Among 13 crystals of space group P-3m1, you look for a formation energy of -0.7900 eV/atom, with a tolerance of 0.0500 eV/atom. The calculations run one by one in VASP with PBE. The following table shows, for each candidate, the mean nearest-neighbour distance that earlier calculations report.

| candidate | mean nearest-neighbour distance (Å) |
|---|---|
| ScNbTe2 | 2.86 |
| VMo3N4 | 2.14 |
| LuNbTe2 | 2.89 |
| ZrSn2Pb3O9 | 2.22 |
| ZrAlN2 | 2.15 |
| NaLiFe4O6 | 2.11 |
| MnTl2CoBr6 | 2.78 |
| Al6NiAg3 | 2.55 |
| RbAg3O2 | 2.34 |
| Co2Ru3 | 2.41 |
| MnNi2O3 | 2.12 |
| SnPb2Se3 | 3.07 |
| AuPdSn2 | 2.80 |

The choice follows a trend from earlier results for crystals of space group P-3m1. Where the mean nearest-neighbour distance is larger, the formation energy is mostly higher as well. For Co2Ru3, the first candidate, you obtain 0.5525 eV/atom. Since the value exceeds the target, MnNi2O3 comes next, with a smaller mean nearest-neighbour distance of 2.12 Å. It gives -0.7866 eV/atom. The value is close enough to -0.7900 eV/atom, so this crystal is the answer.